This search goes through 13 crystals that contain erbium to find one with a density of 5.09 g/cm³ within 0.30 g/cm³. The calculations use PBEsol in the unnamed code, one crystal at a time. Each candidate's mean atomic mass, which is known beforehand, is given below.

```json
[
  {"candidate": "ErTaC2", "structure": "R-3m", "mean atomic mass (u)": 93.1},
  {"candidate": "CsErS4", "structure": "P4/nbm", "mean atomic mass (u)": 71.4},
  {"candidate": "KErZnH6", "structure": "P3m1", "mean atomic mass (u)": 30.9},
  {"candidate": "ErPt2Si2", "structure": "I4/mmm", "mean atomic mass (u)": 122.7},
  {"candidate": "ErS2", "structure": "P4/nmm", "mean atomic mass (u)": 77.1},
  {"candidate": "ErHf", "structure": "WC type", "mean atomic mass (u)": 172.9},
  {"candidate": "ErNbO4", "structure": "I-4m2", "mean atomic mass (u)": 54.0},
  {"candidate": "ErAu", "structure": "Cmcm", "mean atomic mass (u)": 182.1},
  {"candidate": "KErH2", "structure": "P-3m1", "mean atomic mass (u)": 52.1},
  {"candidate": "ErV", "structure": "WC type", "mean atomic mass (u)": 109.1},
  {"candidate": "ErTa", "structure": "WC type", "mean atomic mass (u)": 174.1},
  {"candidate": "ErMg", "structure": "CsCl type", "mean atomic mass (u)": 95.8},
  {"candidate": "ErZrC2", "structure": "R-3m", "mean atomic mass (u)": 70.6}
]
```

For crystals that contain erbium, previous results indicate that the density is mostly higher where the mean atomic mass is higher. This trend is used to choose candidates.

1. For ErTaC2, the first crystal calculated, the result is 12.49 g/cm³.
2. This is too high, so a crystal with a lower mean atomic mass is next: KErZnH6, whose mean atomic mass is 30.9 u. It gives 5.20 g/cm³.

It matches the target of 5.09 g/cm³ within the tolerance, and the search stops after two runs.